# Target volume per atom of ZnPbS2 (P4mm): search over pressure

At which pressure does the volume per atom of ZnPbS2 (P4mm) reach 22.11 Å³, within 0.08 Å³? Calculations with rev-vdW-DF2 in VASP 6.6.1 answer this. Runs are possible only at the following settings: 0, 1, 2, 3 and 4 GPa.

A first run at 4 GPa yields 21.00 Å³. So far the result is too low, and because pressure lowers the volume per atom, the search moves to 3 GPa: 21.31 Å³. A linear estimate through the last two results gives about 0.4 GPa. Nearest available is 0 GPa: 22.68 Å³. By a straight line through the last two runs, the target lies near 1.2 GPa. At 1 GPa, the nearest available setting, the result is 22.07 Å³. This meets the target within the tolerance. The search ends after four runs.

The table below gives every run in order of execution.

| pressure (GPa) | volume per atom (Å³) |
|---|---|
| 4 | 21.00 |
| 3 | 21.31 |
| 0 | 22.68 |
| 1 | 22.07 |